### Dependence of the mean nearest-neighbour distance of Rh (fcc) on shear strain between [110] and [001]

At which shear strain between [110] and [001] does the mean nearest-neighbour distance of Rh (fcc) come to 2.6363 Å, within 0.0040 Å? The question is addressed by calculations with r2SCAN, carried out in the unnamed plane-wave code. Runs can be carried out at 0, +2.25, +4.5 and +6.75 %, and at no other settings.

The first run, at +2.25 %, gives 2.6660 Å. A second run at +4.5 % serves to find the direction, as the first value is too high. This run yields 2.6447 Å. Further along in the same direction, at +6.75 %, the calculation gives 2.6235 Å, as the previous step was too short. The target 2.6363 Å falls between the results for +4.5 % and +6.75 %, which are adjacent settings. Both miss the tolerance. Closest: +4.5 %, at 2.6447 Å. A straight line between the two results crosses the target near +5.4 %.